Among 10 films that contain selenium I want to find one with an ionisation energy of 5.571 eV, within 0.060 eV. The ionisation energy is computed with LDA in GPAW for one candidate after another.

Here is the mean nearest-neighbour distance of each candidate, as found in earlier calculations.

| candidate | crystal structure | film | mean nearest-neighbour distance (Å) |
|---|---|---|---|
| GaCuSe2(110) | I-42d | 7.8 Å | 2.3337 |
| GeSe2(010) | Fdd2 | 15.5 Å | 2.3642 |
| K2Se3(110) | Cmc2_1 | 6.0 Å | 2.6908 |
| Zn3SeS2(010) | Cc | 17.2 Å | 2.2872 |
| Cd3TeSe2(10-10) | – | 11 Å, Te at the surface | 2.6015 |
| TlBiTeSe(11-20) | R3m | 6.5 Å | 2.8094 |
| InTlSe2(101) | I4/mcm | 5.1 Å | 2.6929 |
| Li2Bi2Se3S(100) | Imm2 | 14.0 Å | 2.6847 |
| Bi3SbTe5Se(010) | Cm | 4.3 Å | 2.7556 |
| Hg2TeSe(11-20) | P3m1 | 4.4 Å | 2.5799 |

For films that contain selenium, I know from earlier results that the ionisation energy mostly falls as the mean nearest-neighbour distance rises. Where I need a lower ionisation energy, I pick a candidate whose mean nearest-neighbour distance is larger.

I start with Cd3TeSe2(10-10), whose ionisation energy comes out at 5.195 eV.

Too low, then. I move to Hg2TeSe(11-20), whose mean nearest-neighbour distance is smaller at 2.5799 Å, and get 5.442 eV.

That is too low, so I turn to a crystal with a smaller mean nearest-neighbour distance: GeSe2(010), at 2.3642 Å. It gives 5.922 eV.

I was aiming for 5.571 eV. By the guiding rule and what I have computed, the mean nearest-neighbour distance of the crystal I am after should lie between 2.3642 Å and 2.5799 Å. None of the remaining candidates sits in that interval, so I end the search. The closest was Hg2TeSe(11-20), at 5.442 eV.